Which of these 15 crystals of four elements has an effective hole mass of 1.39 mₑ, within 0.07 mₑ? The effective hole mass is calculated with LAK in VASP 6.6.1, one candidate at a time. Before these calculations, all structures had been relaxed with LDA. For each candidate, the band gap is known from earlier calculations:

| candidate | structure | band gap (eV) |
|---|---|---|
| TaSn2BiO6 | I4/m | 1.6 |
| Al3Ga3Sb5P | P3m1 | 0.6 |
| SiGeSn6O16 | Pmmm | 2.4 |
| Li4Zn4As3P | P-43m | 1.6 |
| AlGa2InSb4 | Cm | 0.7 |
| Li2Bi2Se3S | Imm2 | 0.9 |
| Ba2ZrTiO6 | P4/mmm | 3.0 |
| Ca2TiSnO6 | P4/mmm | 2.5 |
| Sc2AlInO6 | R3 | 4.7 |
| Lu2AlGaO6 | C2/m | 4.8 |
| HfSi4GeN8 | Pm | 3.7 |
| TaPb2BiO6 | I4/m | 1.7 |
| CsLiPb2Cl6 | P4/mmm | 2.1 |
| Sc8AlInN10 | P2/m | 0.9 |
| Li4Zn4AsP3 | P-43m | 1.7 |

The choice here is guided by earlier results for crystals of four elements, where a larger band gap has mostly come with a larger effective hole mass.

A first calculation for TaSn2BiO6 yields an effective hole mass of 0.48 mₑ.

The value falls short, so the search turns to HfSi4GeN8, whose band gap is larger at 3.7 eV. Its result is 1.34 mₑ.

That is close enough to 1.39 mₑ, which makes this the crystal the search was after.